The runs below seek the share of La replaced by Y at which LaAlO3 (cubic perovskite) has a band gap of 3.136 eV, within 0.030 eV. All of them were carried out with PBE in VASP. Because runs are possible only at 0, 25, 50, 75 and 100 %, any setting outside this list lies beyond what the data set can address.

At 0 %, the starting point, the calculation yields 3.490 eV. The search began at one end of the settings, where the result turned out too high. Only one direction was left open after that, and the following run, at 25 %, gave 3.310 eV.

From a straight line through the previous two points, the target should lie at about 49 %. The run at 50 %, the closest setting available, returns 3.129 eV. That result lies close enough to the target of 3.136 eV, and no further runs were needed.